At which share of Mg replaced by Ag does the density of LaMg3 (Fm-3m) come to 5.2 g/cm³, within 0.3 g/cm³? The question is addressed by calculations with PBEsol, carried out in VASP 6.6.1. Because the runs were restricted to 0, 33.3, 66.7 and 100 %, intermediate settings are not considered here.

The search begins at 100 %, where the result is 8.8 g/cm³.
Because the opening run at the extreme end of the range already produced a value above the target, the search could move in one direction only. At 33.3 % the result was 5.3 g/cm³.
Since the target of 5.2 g/cm³ is met within the tolerance, the search stops here.